## Setting the pressure to get the target minimum direct gap for RbIn2AgBr8 (P-1)

To see where the minimum direct gap of RbIn2AgBr8 (P-1) comes to 2.05 eV within 0.01 eV, I varied the pressure and calculated each case with HSE06@PBE in GPAW 26.7.0. The crystal structures I started from were relaxed with r2SCAN. Any run I do has to be at one of 0, 1, 2 and 4 GPa, as no other settings are possible.

The first calculation was at 0 GPa. It came out at 1.96 eV. The value from my first run was too low, and that run had used the last setting available in that direction. That left one side only, so I tried 1 GPa and got 2.00 eV. A linear estimate from the two latest runs gives about 2.2 GPa. The nearest available setting is 2 GPa, and there the result was 2.05 eV. This is close enough to 2.05 eV, and the search ended with that run.